Among 13 crystals that contain cobalt, one with a density of 5.684 g/cm³ is sought. The tolerance is 0.400 g/cm³. Candidates are calculated one after another with PBE in VASP 6.6.1. For every candidate, the mean atomic mass is already known. It is given in the table below.

```
candidate       structure  mean atomic mass (u)
SrCaCo2O4          P4/mmm                  38.7
TiCo2Bi           Heusler                  93.7
CoIr                   Pm                 125.6
CoNi6PtSi4             Pm                  59.9
Mn4Fe3Co4Ni4Cu       I4mm                  57.6
MnTl2CoI6           P-3m1                 128.4
Co2Ni2As3P           Pmm2                  61.4
Mn3Co5              Im-3m                  57.4
Al2CoCu           Heusler                  44.1
CoPt                 C2/m                 127.0
Co2Ir                C2/c                 103.4
MgCdCo4O6            P3m1                  39.0
La2MnCoSn2          P-4m2                 104.9
```

For crystals that contain cobalt, earlier results link mean atomic mass and density. A higher value of one mostly comes with a higher value of the other. The choice of candidates follows this.

The first run is for SrCaCo2O4. It gives 5.129 g/cm³.

The target is higher than this. A higher mean atomic mass is needed. Al2CoCu, with 44.1 u, yields 5.889 g/cm³.

This is within the tolerance. This crystal is the one sought.